# Searching crystals of space group P2_1/c for a wanted mean nearest-neighbour distance

Using CP2K with LDA, we calculate the mean nearest-neighbour distance of 9 crystals of space group P2_1/c one at a time until one comes within 0.03 Å of 2.62 Å. The candidates and their known mean atomic mass are as follows.

| candidate | mean atomic mass (u) |
|---|---|
| InCuBr3 | 83.6 |
| ZrSnO4 | 45.7 |
| CdP4 | 47.3 |
| ZnGeN2 | 41.5 |
| ZrO2 | 41.1 |
| ZnCdSe4 | 82.3 |
| LaAs2 | 96.3 |
| ZrS2 | 51.8 |
| VO2 | 27.6 |

For crystals of space group P2_1/c, a higher mean atomic mass has mostly gone along with a larger mean nearest-neighbour distance in earlier results. That trend guides which candidate to try. The first candidate is ZrSnO4, with a mean nearest-neighbour distance of 2.04 Å. That is too low, so we turn to a crystal with a higher mean atomic mass: LaAs2, whose mean atomic mass is 96.3 u. It gives 2.66 Å. With the result above the target, we try InCuBr3, whose mean atomic mass of 83.6 u is lower. Its result is 2.56 Å. Where does this leave the search? Judging by the results and the rule used to choose candidates, the wanted mean atomic mass lies between 83.6 u and 96.3 u. None of the remaining candidates sits in that window, so the search ends after three runs. The best we found was 2.66 Å for LaAs2.